To find a crystal with a mean nearest-neighbour distance of 1.82 Å, within 0.04 Å, among 14 crystals that contain hafnium, we calculate the mean nearest-neighbour distance of the candidates one by one, with PET-OMAD-S in UPET.

We already know the mean atomic mass of all candidates, as follows.

| candidate | structure | mean atomic mass (u) |
|---|---|---|
| Hf2CN | C2 | 96 |
| HfTiVN3 | P3m1 | 53 |
| Hf3Si3N8 | P31c | 52 |
| HfSiO4 | P-42_1m | 45 |
| ZrHf3O8 | P-42m | 63 |
| Hf3S3N2 | P-62m | 82 |
| Sr2HfO4 | Pbam | 60 |
| HfCu4S4 | I-42m | 62 |
| HfTa2Nb2C5 | P1 | 79 |
| ZrHf2MoSi8 | C222 | 64 |
| HfSn3O8 | P2 | 55 |
| HfNb2MoAs4 | Pmm2 | 95 |
| Hf2Ta3 | C2/m | 180 |
| ZrHfSi2 | Pmmn | 81 |

In earlier results for crystals that contain hafnium, the mean atomic mass and the mean nearest-neighbour distance mostly rise together: a higher mean atomic mass tends to come with a larger mean nearest-neighbour distance. This informs which candidate we take.

1. Our first choice is HfTa2Nb2C5. The result is 2.21 Å.
2. We are above the target, so we move to a lower mean atomic mass and take HfSiO4 (45 u). The result is 1.83 Å.

This crystal satisfies the requirement, and we can stop after two runs.